Among 17 crystals that contain titanium, we looked for a crystal whose mean nearest-neighbour distance came to 2.563 Å, to within 0.030 Å, running MS2 in VASP 6.6.1 for one candidate at a time. This was the mean atomic mass we already knew for each candidate:

| candidate | structure | mean atomic mass (u) |
|---|---|---|
| TiNbSiGe | Pmm2 | 60.37 |
| TiSiO4 | P2/c | 23.32 |
| KLaTi2O6 | I-42m | 36.97 |
| TiNbWC3 | P3m1 | 60.11 |
| HfTi | Cmmm | 113.18 |
| Ti2TaRuSi4 | Pmmm | 61.26 |
| TiTaW2 | P4/mmm | 149.12 |
| TiRu2Mo | P4/mmm | 86.49 |
| BaTiO3 | cubic perovskite | 46.64 |
| NaLaTi2O6 | I-42m | 35.36 |
| Ti2TaPdSi4 | Pmmm | 61.93 |
| PbTiO3 | P4mm | 60.61 |
| PbTiO3 | Amm2 | 60.61 |
| TiNbAlC | R3m | 44.94 |
| TiNbCN | P4/mmm | 41.70 |
| TiRu2W | P4/mmm | 108.46 |
| Sr2HfTiO6 | P4/mmm | 49.76 |

We relied on a trend from earlier results for crystals that contain titanium: a higher mean atomic mass mostly came with a larger mean nearest-neighbour distance.

Our first calculation was for TiTaW2 and gave a mean nearest-neighbour distance of 2.750 Å. That was too high, so the next crystal had a lower mean atomic mass. It was TiRu2W, with 108.46 u, and it gave 2.625 Å. Joining the last two results with a straight line, we put the target at a mean atomic mass of roughly 88.29 u. We took TiRu2Mo, the closest one left at 86.49 u, and got 2.624 Å. Since the result was above the target, we moved to a lower mean atomic mass and took Ti2TaPdSi4 (61.93 u), which gave 2.554 Å. This was the crystal we wanted, so we stopped there.